Searching crystals that contain gallium for a chosen Young's modulus

Among 12 crystals that contain gallium, find one with a Young's modulus of 226.4 GPa to within 7.0 GPa. Each candidate needs its own PET-OMAD-S calculation in UPET.

Below is the mean nearest-neighbour distance for each candidate. These values come from earlier calculations.

| candidate | mean nearest-neighbour distance (Å) |
|---|---|
| La2GaBiBr3 (P4/mmm) | 2.974 |
| Al2Ga4As3P2N (C2) | 2.217 |
| GaAs (Pa-3) | 2.431 |
| AlGa3Sb4 (P-43m) | 2.649 |
| Ga2InAsP2 (P4mm) | 2.493 |
| Al3Ga2In4Sb3As6 (Cm) | 2.542 |
| SrGaSnH (P3m1) | 2.177 |
| AlGa5N6 (Cm) | 1.929 |
| Ga3In2Sb3N8 (Pm) | 2.004 |
| Ga2CuAgSe4 (Aem2) | 2.403 |
| BaGa2Au3 (P-3m1) | 2.791 |
| AlGaInAs3 (P1) | 2.482 |

For crystals that contain gallium, earlier results link mean nearest-neighbour distance and Young's modulus. Where the mean nearest-neighbour distance is larger, the Young's modulus is mostly lower. That steers the search. The first candidate is Al3Ga2In4Sb3As6. Its Young's modulus comes out at 66.9 GPa. The result is below the target. We move to AlGa5N6, with a smaller mean nearest-neighbour distance of 1.929 Å. Its result is 261.4 GPa. A straight line through the last two results puts the target at a mean nearest-neighbour distance of about 2.039 Å. Of the candidates left, Ga3In2Sb3N8 comes nearest, at 2.004 Å, and it gave 80.5 GPa. After three runs, the search stops without finding the crystal. The results and the guiding rule point to a mean nearest-neighbour distance between 1.929 Å and 2.004 Å. No candidate left untried lies in that interval. The nearest was AlGa5N6, with 261.4 GPa.